**Finding the biaxial strain in the (0001) plane that gives TaWS4 (P-6m2) a chosen mean nearest-neighbour distance**

In this example we search for a value of the biaxial strain in the (0001) plane. At that value, the mean nearest-neighbour distance of TaWS4 (P-6m2) should be 2.443 Å, give or take 0.001 Å. We use PBE+D3(BJ) in VASP for every run. Keep in mind that only a few settings are available. They are -2, -1, 0, +1 and +2 %.

Let us start with 0 %. The result is 2.436 Å. The current value is too low. Here the physics helps, since stretching a crystal usually moves its atoms apart. The next setting is therefore +2 %. It gives 2.451 Å. A linear estimate from the last two runs points to about +0.9 %. We cannot use that exact value. The closest setting is +1 %, and it gives 2.443 Å. This result is within the tolerance. No more runs are needed.

The next table repeats each run from the steps above. The rows follow the order of the runs.

```
strain (%)  mean nearest-neighbour distance (Å)
0                                         2.436
2                                         2.451
1                                         2.443
```